**Control of band gap in BiTeI (single layer) by biaxial strain in its plane**

At which biaxial strain in its plane does the band gap of BiTeI (single layer) come to 1.574 eV, within 0.010 eV? Calculations with PBEsol, performed in GPAW, are used to answer this. Calculations are available only at the following settings: -1, 0, +1 and +2 %.

An initial run is made at +1 % and gives 1.437 eV. The value is too low, and one run alone does not indicate the direction of change. A second run at 0 % gives 1.505 eV. The linear estimate based on the last two runs is approximately -1.0 %. The closest setting that can be used is -1 %, and it yields 1.574 eV. This satisfies the tolerance, and the search is concluded.

The table below lists each run described above, in the order performed.

\begin{tabular}{lr}
\hline
strain (\%) & band gap (eV) \\
\hline
1 & 1.437 \\
0 & 1.505 \\
-1 & 1.574 \\
\hline
\end{tabular}